Among 12 crystals of three elements, we looked for a crystal with a density of 10.1 g/cm³, within 0.3 g/cm³. Each candidate was calculated separately with PBE in Quantum ESPRESSO. The mean atomic mass of each candidate was already known and is listed below.

```
candidate  structure  mean atomic mass (u)
Al2GaN3         P3m1                 27.62
SrMg2N2        P-3m1                 32.85
ZrTaC2        P4/mmm                 74.05
InAlN2        Pna2_1                 42.45
MgSiN2        Pna2_1                 20.10
HfPbO4         P-4m2                 74.95
HfWO4          I-4m2                 71.05
FeCoNi2      Heusler                 58.04
Sr4SeS3        Pm-3m                 65.70
NaLiH2        P4/mmm                  7.99
PdSeS          P2_13                 72.48
TaVSi4          F222                 57.37
```

Earlier results for crystals of three elements showed that those with a higher mean atomic mass mostly had a higher density, and this guided the choice of candidates.

MgSiN2 was taken first, and its density came out at 3.1 g/cm³. Since the value was too low, the next candidate had a higher mean atomic mass. This was HfPbO4, with a mean atomic mass of 74.95 u, and it gave 9.9 g/cm³. This was the crystal in question, found after two runs.